Maximum gap near the Fermi level among indium-doped crystals

To find which of 12 indium-doped crystals came to a maximum gap near the Fermi level of 1.943 eV, within 0.100 eV, candidates were calculated singly in GPAW with PBE. The following table lists the distance to the site's neighbours of every candidate, as obtained in earlier calculations.

```
candidate   crystal structure                             defect  mean distance to neighbours (Å)
MgZnSe2                  R-3m         In-doped, cell of 28 atoms                           2.7917
Si3N4                   Fd-3m         In-doped, cell of 28 atoms                           2.1191
CdSe                 wurtzite         In-doped, cell of 36 atoms                           2.7122
Ba2TiSnO6               Fm-3m         In-doped, cell of 40 atoms                           2.1790
Si2Ge                    P3m1         In-doped, cell of 24 atoms                           2.5486
GaS                         –  In-doped, sheet, cell of 36 atoms                           2.5473
MgZn2Cd3S6               P3m1         In-doped, cell of 36 atoms                           2.5535
CdPb2SeS2                P3m1         In-doped, cell of 24 atoms                           2.8727
Si3Ge3N8                   Cc         In-doped, cell of 28 atoms                           2.0626
TiGeSn2Se8                P-4         In-doped, cell of 24 atoms                           2.6260
Hf2SiGeO8                 I-4         In-doped, cell of 24 atoms                           2.2960
Al3Ga3Fe2                P2/m         In-doped, cell of 32 atoms                           2.5114
```

The search was guided by a trend seen earlier for indium-doped crystals: where the distance to the site's neighbours was larger, the maximum gap near the Fermi level was mostly smaller.

1. First, In-doped TiGeSn2Se8 was taken, giving a maximum gap near the Fermi level of 0.939 eV.
2. Too low. The search moved to a smaller distance to the site's neighbours and chose In-doped Al3Ga3Fe2, at 2.5114 Å, which gave 0.242 eV.
3. In-doped Al3Ga3Fe2 went against the expected trend, moving away from the target, which showed that more than the distance to the site's neighbours mattered. A candidate with a smaller distance to the site's neighbours was needed because the result was too low. In-doped Si3N4, with 2.1191 Å, gave 1.962 eV.

This crystal matched the target of 1.943 eV, and the search was ended after three runs.